Among 14 crystals that contain vanadium, the workflow seeks one with a density within 0.30 g/cm³ of 12.68 g/cm³, calculating the density with PBE in the unnamed code for one candidate at a time. The mean atomic mass of each candidate is already known:

| candidate | mean atomic mass (u) |
|---|---|
| Ti6TaVC4 (Cm) | 47.26 |
| Hf2V2SiGe (P4mm) | 93.26 |
| TiVO4 (P2_1/c) | 27.13 |
| ZrVN2 (Pmm2) | 42.55 |
| TiV4Si3 (I4/mcm) | 41.99 |
| VZnNi (Imm2) | 58.34 |
| TaVN2 (Imm2) | 64.98 |
| HfV2MoO8 (P2) | 42.03 |
| TiNb2VO8 (Immm) | 34.38 |
| V2MnCoSb2 (R3m) | 76.55 |
| V2In2S3O3 (C2) | 47.57 |
| TaVCN (Pmm2) | 64.48 |
| TiVW2 (P2/m) | 116.62 |
| V3Cd8Pd (P4/mmm) | 96.54 |

The choice is guided by earlier results for crystals that contain vanadium: a higher mean atomic mass there mostly comes with a higher density.

Starting with Hf2V2SiGe, the result is 9.48 g/cm³. The result lies below the target, so the search moves to a higher mean atomic mass. TiVW2, at 116.62 u, gives 12.49 g/cm³. TiVW2 meets the target with 12.49 g/cm³.